### Selection of films with (11-20) faces that contain arsenic by electron affinity

The search looked for an electron affinity of 3.980 eV, within 0.020 eV, among 12 films with (11-20) faces that contain arsenic. Each candidate was calculated in turn in GPAW 26.7.0 at the LDA level. The crystal structures had been relaxed with PBEsol before these calculations. Below, each candidate is listed with its band gap, taken from earlier calculations.

```
candidate           crystal structure                     film  band gap (eV)
GaAlAs2(11-20)                      –   8 Å, As at the surface           1.01
Ga2AsN(11-20)                       –   7 Å, As at the surface           0.58
In2AsP(11-20)                     R3m                    8.5 Å           0.96
Ga2In2Sb3As(11-20)                  –   9 Å, As at the surface           1.05
AlGaSbAs(11-20)                     –   8 Å, Sb at the surface           0.44
GaInAsN(11-20)                      –   7 Å, As at the surface           0.19
Al2GaSbAs2(11-20)                P3m1                    8.3 Å           0.83
BeGeAsP(11-20)                    R3m                    3.8 Å           1.14
MgSiAs2(11-20)                      –  10 Å, As at the surface           0.39
Al2SbAs(11-20)                   P3m1                    8.4 Å           1.27
AlGaInAs3(11-20)                 P3m1                    8.2 Å           1.04
AlInSbAs(11-20)                  P3m1                    8.6 Å           1.15
```

The choice of candidates followed earlier results for films with (11-20) faces that contain arsenic, in which a larger band gap mostly came with a smaller electron affinity.

For the first candidate, GaInAsN(11-20), the result was 4.576 eV. Since the value exceeded the target, the next candidate was AlInSbAs(11-20), with a larger band gap of 1.15 eV. Its result was 3.989 eV. This was the crystal sought, and the search ended after two runs.